### Which of the films with (010) faces comes closest to the target ionisation energy

We have been working through 11 films with (010) faces to find one with an ionisation energy of 4.98 eV, within 0.09 eV, by calculating the ionisation energy of each candidate in turn with PBE in GPAW. All calculations start from structures that had previously been relaxed with PBEsol. The band gap of each candidate is known from earlier calculations and is listed in the table below.

| candidate | crystal structure | film | band gap (eV) |
|---|---|---|---|
| In4SbAsP2(010) | Cm | 4.3 Å | 1.65 |
| CdBiBrO2(010) | P2_1/m | 4.2 Å | 3.07 |
| AlInAsP(010) | Pm | 18.4 Å | 0.99 |
| Sc2GaN3(010) | Immm | 4.5 Å | 1.36 |
| Si2N2O(010) | Cmc2_1 | 11.0 Å | 3.26 |
| MgCd3Se2S2(010) | Cm | 4.2 Å | 2.52 |
| Si5Sn(010) | Imm2 | 17.8 Å, H-capped | 0.51 |
| Zn2NCl(010) | Pna2_1 | 10.9 Å | 2.17 |
| HfO2(010) | Pca2_1 | 10.0 Å | 3.63 |
| Cu2BrCl(010) | Pmc2_1 | 19.9 Å | 0.87 |
| BiSI(010) | Pnma | 6.2 Å | 1.37 |

Since earlier work on films with (010) faces found that a larger band gap usually accompanies a higher ionisation energy, the candidates were chosen with this in mind. The first candidate was MgCd3Se2S2(010), whose ionisation energy came out as 6.02 eV. This is too high, so we turned next to a crystal with a smaller band gap, namely Sc2GaN3(010), whose band gap is 1.36 eV. It gave 3.92 eV. A straight line through the last two results puts the target at a band gap of about 1.95 eV. Of the remaining candidates, Zn2NCl(010) comes nearest with 2.17 eV, and it gave 6.27 eV. From a linear estimate based on the last two results we expected the target near a band gap of 1.73 eV, so we took In4SbAsP2(010), the closest remaining candidate at 1.65 eV, and obtained 5.02 eV. That matches the target of 4.98 eV, and the search was complete.